Among 10 crystals of space group I4_1/a that contain oxygen, I search for a band gap of 6.5 eV within 0.1 eV, using GLLB-SC in GPAW for one candidate after another. I used structures that had been relaxed beforehand with PBE.

I already have the mean atomic mass for every candidate, as listed here.

| candidate | mean atomic mass (u) |
|---|---|
| NaIO4 | 35.65 |
| ZrHfO4 | 55.62 |
| KIO4 | 38.33 |
| CaMoO4 | 33.34 |
| CaWO4 | 47.99 |
| HfGeO4 | 52.52 |
| MgCu2O4 | 30.77 |
| HfSiO4 | 45.10 |
| CaSeO4 | 30.51 |
| ZrGeO4 | 37.98 |

In earlier results for crystals of space group I4_1/a that contain oxygen, the band gap mostly rises with the mean atomic mass, so a higher mean atomic mass points to a larger band gap. I picked candidates on that basis. Starting with CaMoO4, I obtain a band gap of 5.5 eV. Too low, so next comes ZrGeO4 with a higher mean atomic mass of 37.98 u, giving 6.5 eV. It matches the target of 6.5 eV, so the search ends with this crystal.